**The work function of Ag3Sn (Pmmn) as a function of thickness of a film with (100) faces**

Calculations with PBEsol in Quantum ESPRESSO are used to answer one question: at which thickness of a film with (100) faces does Ag3Sn (Pmmn) reach a work function of 4.431 eV, within 0.005 eV? The choice is restricted. Runs are possible at 4.8, 7.1, 9.5 and 11.9 Å, and not at values in between.

The first run, at 7.1 Å, gives 4.504 eV. Too high. Since one run gives no direction, the next run is at 11.9 Å, and it yields 4.535 eV. That step took us away from the target. We turn around and try 4.8 Å, obtaining 4.431 eV. That value is near enough to the target, so we stop after three runs.